Which of 15 crystals that contain sodium has a shear modulus of 8.8 GPa within 1.0 GPa? Candidates are calculated one after the other with SevenNet-0 in SevenNet 0.13.0.

Values of formation energy for each candidate, from earlier calculations, are listed below.

```json
[
  {"candidate": "K2Na3CuSb2 (R3m)", "formation energy (eV/atom)": -0.3766},
  {"candidate": "NaLi3H8Cl4O4 (C2/m)", "formation energy (eV/atom)": -1.4084},
  {"candidate": "NaLaTi2O6 (Fm-3m)", "formation energy (eV/atom)": -3.0446},
  {"candidate": "NaLiHg (P-6m2)", "formation energy (eV/atom)": -0.1882},
  {"candidate": "Na2V3Cl8 (R-3m)", "formation energy (eV/atom)": -1.4385},
  {"candidate": "NaInS (P4/mmm)", "formation energy (eV/atom)": -0.5058},
  {"candidate": "Na6IBrO2 (P4/mmm)", "formation energy (eV/atom)": -1.3775},
  {"candidate": "NaSc2CuO4 (C2/m)", "formation energy (eV/atom)": -2.5621},
  {"candidate": "Na2LiAlF6 (Fm-3m)", "formation energy (eV/atom)": -3.1248},
  {"candidate": "NaH6SeO6F (R3)", "formation energy (eV/atom)": -1.1317},
  {"candidate": "NaAg4P2 (R-3m)", "formation energy (eV/atom)": -0.0204},
  {"candidate": "Na8TiSiO8 (P1)", "formation energy (eV/atom)": -2.1319},
  {"candidate": "Na3LiH8Cl4O4 (C2/m)", "formation energy (eV/atom)": -1.3985},
  {"candidate": "Ba3Na2Sr3 (R3m)", "formation energy (eV/atom)": 0.0119},
  {"candidate": "Na2LiSbO4 (P-6m2)", "formation energy (eV/atom)": -1.3604}
]
```

Earlier results for crystals that contain sodium show that those with a higher formation energy mostly have a lower shear modulus. This guides the choice of candidates.

1. The search starts with NaLiHg, which gives 6.3 GPa.
2. Since the value is below the target, K2Na3CuSb2 is chosen next for its lower formation energy of −0.3766 eV/atom. It yields 6.4 GPa.
3. The result falls short of the target. The next candidate has a lower formation energy: NaInS (−0.5058 eV/atom), which gives 9.1 GPa.

The result matches the target, which identifies this crystal as the one sought and ends the search.